The question is which biaxial strain in the (0001) plane gives MoN (P6_3/mmc) a mean nearest-neighbour distance of 2.166 Å, within 0.001 Å. It is answered by calculations with PBEsol, carried out in SIESTA. Calculations are available only at the following settings: -1, 0, +1 and +2 %.

At +1 %, the first run yields 2.157 Å.
Because stretching a crystal usually moves its atoms apart, a value that is too low points the search towards +2 %, where the result is 2.166 Å.
As this falls within the tolerance, the search is complete.